**Finding the shear strain between [0001] and [1-100] that gives Al3Sb2As (P3m1) a set mean nearest-neighbour distance**

The question is which shear strain between [0001] and [1-100] brings the mean nearest-neighbour distance of Al3Sb2As (P3m1) to 2.5614 Å, within 0.0004 Å. Each run uses PBEsol in VASP. The search is limited to runs at 0, +1.5, +3 and +4.5 %.

The first run, at +3 %, gives 2.5584 Å.

One run cannot tell which way raises the value. A run at +4.5 % gives 2.5557 Å.

A linear estimate from the last two runs puts the target near +1.3 %. The closest setting, +1.5 %, yields 2.5612 Å.

That meets the target: at +1.5 %, the result is 2.5612 Å, against 2.5614 Å, after three runs.